The task: find the share of Se replaced by Te at which PdBiSe (P2_13) has a mean nearest-neighbour distance of 2.78 Å, to within 0.01 Å. We compute with PET-MAD-S 1.6 in UPET. The set of possible settings consists of 0, 25, 50, 75 and 100 % and nothing in between.

We begin with 50 %. The result is 2.73 Å. That is too low, and one run does not show which way to go, so we try 75 %. It gives 2.75 Å. We continue in the same direction to 100 % and get 2.78 Å. This matches the target 2.78 Å within the tolerance, so no further run is needed. The search uses three runs.

Below, the runs appear in the order in which we perform them.

| share replaced (%) | mean nearest-neighbour distance (Å) |
|---|---|
| 50 | 2.73 |
| 75 | 2.75 |
| 100 | 2.78 |